The target is a minimum direct gap of 4.547 eV for SrAs2O6 (P-31m), within 0.020 eV. The corresponding pressure is located by a sequence of PBE calculations in FLEUR. The crystal structures used here had previously been relaxed with LDA. Calculations can be carried out only at 0, 2, 4 and 8 GPa.

The search begins at 0 GPa, where the value is 4.130 eV. The search began at an extreme of the available settings. The value obtained there was too low, which leaves only settings on one side. Of these, 4 GPa is taken next and gives 4.354 eV. Linear estimation from the last two results places the target near 7.4 GPa. The closest setting available is 8 GPa, where the value is 4.550 eV. This value meets the target of 4.547 eV within the tolerance, and no further run is needed.